**Locating a target maximum atomic spin moment within crystals that contain europium**

PBE+U calculations in VASP are used to identify, among 14 crystals that contain europium, a crystal whose maximum atomic spin moment equals 6.77 μB within 0.01 μB. One candidate is calculated at a time.

Earlier calculations provide the volume per atom of every candidate, and these values are collected below.

| candidate | structure | volume per atom (Å³) |
|---|---|---|
| EuSi2Sn2 | P4_2mc | 27.8 |
| EuCu3Si7 | R-3c | 15.8 |
| EuCdAu | Pnma | 26.3 |
| Eu2Al5Ag5 | Pmmm | 20.5 |
| Eu6Ag6As17 | I-43m | 24.6 |
| EuMoBC | Pnma | 15.6 |
| Eu3Al2P4 | C2/c | 24.5 |
| Li4Eu7Hg4Ge10 | Cmmm | 23.7 |
| Eu2YCo | Pnma | 30.7 |
| Eu3Ni3Sb4 | I-43d | 23.5 |
| EuMgGa | Pnma | 26.6 |
| Eu2Rh3Pb5 | Cmc2_1 | 24.7 |
| Eu4MgRh | F-43m | 33.9 |
| EuCo8P5 | Pmmn | 12.3 |

Earlier results for crystals that contain europium show that a larger volume per atom mostly goes with a larger maximum atomic spin moment, and this trend is used to guide the choice of candidates. The search begins with Eu2YCo, for which a maximum atomic spin moment of 6.80 μB is calculated. The value exceeds the target, so a candidate with a smaller volume per atom is chosen. For EuSi2Sn2 (27.8 Å³), 6.78 μB is obtained. With this value, the target of 6.77 μB is reached, and this crystal was taken as the answer after two runs.